A crystal with the chosen effective hole mass among crystals that contain hydrogen

Goal: an effective hole mass of 1.15 mₑ, within 0.04 mₑ, among 10 crystals that contain hydrogen. The effective hole mass comes from PBEsol calculations in the unnamed plane-wave code, one candidate at a time. The following table shows the minimum direct gap of the candidates, as obtained in earlier calculations.

<table>
<tr><th>candidate</th><th>minimum direct gap (eV)</th></tr>
<tr><td>NaLi3H8N4 (C2)</td><td>2.72</td></tr>
<tr><td>KLuCdH6 (P3m1)</td><td>1.30</td></tr>
<tr><td>RbKAl2H8 (Cmmm)</td><td>2.33</td></tr>
<tr><td>AlHO2 (Pa-3)</td><td>5.42</td></tr>
<tr><td>K2HF (P4/mmm)</td><td>3.92</td></tr>
<tr><td>Li2HCl (R-3m)</td><td>3.89</td></tr>
<tr><td>LiAsP3HO10 (C2)</td><td>4.48</td></tr>
<tr><td>RbH (rock salt)</td><td>2.69</td></tr>
<tr><td>KZnInH6 (P-6m2)</td><td>1.64</td></tr>
<tr><td>Ba8P4H2O (I4/mmm)</td><td>0.56</td></tr>
</table>

For crystals that contain hydrogen, those whose minimum direct gap is larger have mostly had an effective hole mass that is larger as well, according to earlier results. That guides which candidate comes next.

1. The calculation for RbH, the first candidate, gives 0.83 mₑ.
2. Since the value is too low, a larger minimum direct gap is needed. Li2HCl has 3.89 eV and gives 0.74 mₑ.
3. The result for Li2HCl goes against the guide, so minimum direct gap cannot be the only factor. The search continues from here. Since the value is too low, a larger minimum direct gap is needed. LiAsP3HO10 has 4.48 eV and gives 1.24 mₑ.
4. A straight line through the last two results puts the target at a minimum direct gap of about 4.37 eV. Of those left, K2HF comes nearest (3.92 eV). It gives 1.17 mₑ.

The search is complete after four runs, since this crystal is the one that was looked for.